## Which of the crystals of space group Cm has the minimum direct gap I need

The question is which of 10 crystals of space group Cm has a minimum direct gap of 0.9 eV, within 0.1 eV. I calculated candidates one at a time using WC in FLEUR MaX-R8.1. All structures come from an earlier relaxation with PBE. The candidates, with their known mean atomic mass:

| candidate | mean atomic mass (u) |
|---|---|
| ScAlGaInO6 | 35.2 |
| Si7GeSn2 | 50.7 |
| AlGa3P4 | 45.0 |
| SiGe | 50.4 |
| YScGa4N6 | 41.4 |
| Ga3InO6 | 42.0 |
| ScGa2InO6 | 39.5 |
| YAl2In3N6 | 47.6 |
| LuGa3O6 | 48.0 |
| LuGa2InO6 | 52.5 |

Among crystals of space group Cm, a higher mean atomic mass has mostly gone with a smaller minimum direct gap in earlier results, so I let that guide which candidate to try. I began with ScGa2InO6 and got 1.8 eV. Above the target, so I went to a higher mean atomic mass. YAl2In3N6 (47.6 u) gives 0.9 eV. This crystal fits the target within the tolerance, and I stopped the search after two runs.